Finding a crystal with a set lattice parameter a among crystals of the NiAs type

Our task is to find, among 8 crystals of the NiAs type, a crystal whose lattice parameter a is 4.364 Å, within 0.020 Å. Each candidate is calculated in turn with AM05, using SIESTA 5.4.2. We start from the mean atomic mass of the candidates, known in advance and given in the following table.

| candidate | mean atomic mass (u) |
|---|---|
| TiTe | 87.73 |
| AuSn | 157.84 |
| CoAs | 66.93 |
| AlSb | 74.37 |
| NiSb | 90.23 |
| NiAs | 66.81 |
| NiBi | 133.84 |
| NiP | 44.83 |

We let earlier results for crystals of the NiAs type guide the choice. In those, a higher mean atomic mass mostly came with a larger lattice parameter a.

Our first candidate, AlSb, has a lattice parameter a of 4.123 Å.

The value lies below the target. Moving to a higher mean atomic mass, we calculate TiTe, whose mean atomic mass is 87.73 u, and get 3.643 Å.

Contrary to the rule of thumb, TiTe took us further from the target. The mean atomic mass is evidently not the only factor, so we carry on. We fall short of the target, so the next candidate is AuSn, with a higher mean atomic mass of 157.84 u. Its result is 4.353 Å.

That is close enough to the target of 4.364 Å, so this crystal is our answer.